# A target Young's modulus: choosing among crystals that contain yttrium

The task: among 12 crystals that contain yttrium, find one with a Young's modulus of 56.3 GPa, within 9.0 GPa. Each candidate takes a PET-OMat-S calculation in UPET 0.3.1, run one after another.

The table below lists the formation energy of every candidate, taken from earlier calculations.

```
candidate  structure  formation energy (eV/atom)
SrY2Si2         P4mm                       -0.27
KYAl2Au2          Cm                       -0.36
Y2Sc3N5       I4/mmm                       -1.84
YScSn         I4/mmm                       -0.67
Y2MgS4         P-6m2                       -1.68
YScInN3        P-3m1                       -1.13
GdYP2           R-3m                       -1.64
CaY2Ge2       P4/mbm                       -0.75
Y4AlGaSb6         Pm                       -0.56
Y3Al4N7         C2/m                       -1.30
Y4InN5          R-3m                       -1.39
ErYGaCd        F-43m                       -0.46
```

Among crystals that contain yttrium, a higher formation energy mostly goes with a lower Young's modulus, according to earlier results. This helps us choose.

Candidate one is SrY2Si2, and its Young's modulus is 20.7 GPa.

This lies below the target. A crystal with a lower formation energy comes next, namely ErYGaCd (-0.46 eV/atom), and the result is 75.4 GPa.

A straight line through the last two results puts the target at a formation energy of about -0.39 eV/atom. Of the crystals left, KYAl2Au2 (-0.36 eV/atom) comes nearest, and it gives 60.1 GPa.

So this is the crystal we wanted, found after three runs.